The aim is to find the thickness of a film with (100) faces that gives TaGa3 (I4/mmm) a density of states near the Fermi level of 0.44 states/eV per atom, to within 0.02 states/eV per atom. Runs with PBEsol in GPAW 26.7.0 settle the question. Runs are available only at the following settings: 3.8, 5.7, 7.6 and 9.5 Å.

At 7.6 Å, the starting point, the result is 0.48 states/eV per atom. Since the result lies above the target and one run says nothing about the trend, a second run is made at 5.7 Å. It yields 0.64 states/eV per atom. Since the result moved away from the target, the next run is made at 9.5 Å, on the opposite side. It yields 0.43 states/eV per atom. That is within the tolerance, so the search ends here.

Each run described above appears in the table below, in the order in which it was carried out.

```
thickness (Å)  DOS within 0.2 eV of the Fermi level (states/eV per atom)
7.6                                                                 0.48
5.7                                                                 0.64
9.5                                                                 0.43
```